Searching over biaxial strain in the (010) plane for a target volume per atom in ZrTiPb2O6 (Pmm2)

The task is to find the biaxial strain in the (010) plane at which ZrTiPb2O6 (Pmm2) has a volume per atom of 13.372 Å³. A result within 0.020 Å³ counts. We use LDA+U in SIESTA. The answer must come from the settings we can actually run. Those are 0, +0.5, +1 and +1.5 %, and only those.

We start at 0 %. The result is 13.164 Å³. Physics tells us that stretching a crystal usually gives it more volume. The value is too low, so we step to +0.5 %. The result is 13.251 Å³. From a straight line through the last two results, we expect the target near +1.20 %. The nearest setting on offer is +1 %. There we get 13.339 Å³. The last step went the right way, but not far enough. So we go further, to +1.5 %. It gives 13.427 Å³. None of the settings gives a result within the tolerance. The target of 13.372 Å³ is bracketed by the neighbours +1 % and +1.5 %. Of these, +1 % comes closest, with 13.339 Å³. If we join the two results by a straight line, the target sits at about +1.19 %.